Search over biaxial strain in the (0001) plane for a target density of MgZnO2 (R-3m)

A search was made for the biaxial strain in the (0001) plane that brought the density of MgZnO2 (R-3m) to 5.162 g/cm³, within 0.010 g/cm³, using calculations with PBE in VASP 6.6.1. The calculations were restricted to -1.5, -0.75, 0, +0.75 and +1.5 %, and no other settings were available.

The initial setting was 0 %, for which 5.108 g/cm³ was obtained. The current value was too low, and because stretching a crystal usually lowers its density, the search turned to the side this implied. At -0.75 % the result was 5.163 g/cm³. This value satisfied the tolerance set for the target, and the search finished after two runs in total. Interpolating between the runs, the setting for precisely 5.162 g/cm³ was estimated at about -0.736 %.